Calculations with MACE-MPA-0 in MACE 0.3.16 seek the strain along [0001] under uniaxial stress at which the density of Zr3Ta5C8 (R-3m) equals 11.205 g/cm³, within 0.008 g/cm³. Runs can be made at -0.8, 0, +0.8 and +1.6 % only.

The search starts at 0 %. This gives 11.222 g/cm³. So far the value was too high. The search moved to +0.8 % because stretching a crystal usually lowers its density. This run gave 11.181 g/cm³. Between the neighbouring settings 0 % and +0.8 %, the result crosses the target of 11.205 g/cm³. Both results remain outside the tolerance. Of the two, 0 % comes closest, with 11.222 g/cm³. By a straight line, the target would be reached at about +0.33 %.